Strain along [010] under uniaxial stress required for a target density in WP2 (C2/m)

We want to find the strain along [010] under uniaxial stress that brings the density of WP2 (C2/m) to 9.61 g/cm³, within 0.02 g/cm³. The density is calculated with PBEsol, using VASP 6.6.1. Calculations can be run only at the following settings: -3, -1.5, 0, +1.5 and +3 %.

We start at 0 %, which gives 9.42 g/cm³. The value so far is too low. Since stretching a crystal usually lowers its density, the next run moves to −3 %, which gives 9.60 g/cm³. The value falls within the tolerance of the target, which completes the search in two runs.